Using PET-OMat-S in UPET, we search for the biaxial strain in the (100) plane that gives VW3Si6Ge2 (Cm) a volume per atom of 13.51 Å³, within a tolerance of 0.04 Å³. Keep in mind that the runs are limited to -2, -1, 0, +1 and +2 %.

Starting at 0 %, we obtain 13.94 Å³. We are too high at the moment. Recall that stretching a crystal usually gives it more volume. Following that, we try −2 % next, which gives 13.52 Å³. This is within the tolerance, and no further runs are needed.